**Finding the right share of Si replaced by Sn for a chosen mean nearest-neighbour distance in Si (diamond)**

The task is to find the share of Si replaced by Sn at which Si (diamond) has a mean nearest-neighbour distance of 2.64 Å, within 0.01 Å, using PET-OMAD-S calculations in UPET. Not every setting is open to calculation. Runs can be carried out at 0, 12.5, 62.5, 75 and 100 % only.

The search opens at 75 %, with a result of 2.67 Å. With the value too high and no direction yet known, the next calculation goes to 12.5 %. It returns 2.39 Å.

A linear estimate puts the target at about 68 %. With 62.5 % as the closest available setting, the calculation returns 2.64 Å. That is within the tolerance, so the search ends after three runs.